We search for the thickness of a film with (110) faces that brings the density of states near the Fermi level of Hf2Au (I4/mmm) to 1.57 states/eV per atom within 0.02 states/eV per atom, using PBEsol in VASP 6.6.1. We can run calculations only at 4.5, 6.8, 9.1 and 11.3 Å.

At 6.8 Å, the first run yields 1.50 states/eV per atom. With the value too low and only one run done, we test 9.1 Å to find the direction. It returns 1.32 states/eV per atom. The last step goes the wrong way, so the next run moves to the other side, 4.5 Å. It gives 1.58 states/eV per atom. This is close enough to 1.57 states/eV per atom to meet the tolerance, so no further runs follow.